This search concerns KTlO (C2/m). We want its mean nearest-neighbour distance to come to 2.53 Å, within 0.01 Å, by choosing the share of K replaced by Cs. Each setting is calculated with PBEsol in the unnamed plane-wave code. The runs are limited to 0, 25, 50, 75 and 100 %.

We begin with 0 %. This gives 2.44 Å. The first run was made at an extreme setting. Its result was too low. That leaves only the settings on one side. The next choice is 25 %, which gives 2.46 Å. We moved toward the target but did not reach it. We continue to 50 %. This gives 2.48 Å. The last change helped, but not enough. We go on to 75 %, which gives 2.51 Å. Draw a straight line through the last two results. It meets the target near 92 %. The closest setting we can use is 100 %, which gives 2.53 Å. The result agrees with 2.53 Å within the tolerance. The search ends after five runs.